Here we search for the pressure that brings the density of Cs2O (R-3m) to 5.51 g/cm³ within 0.06 g/cm³, using r2SCAN in GPAW. We can only run the calculation at the following settings: 0, 2, 4 and 6 GPa.

We begin with 0 GPa, which gives 4.54 g/cm³.

At this point the value is too low. Recall that pressure raises the density. Following this, we move to 2 GPa, which gives 5.16 g/cm³.

A linear estimate from the last two runs puts the target near 3.1 GPa. We run at 4 GPa, the closest available setting, and get 5.51 g/cm³.

With this, we are within the tolerance of the target, and no further runs are needed.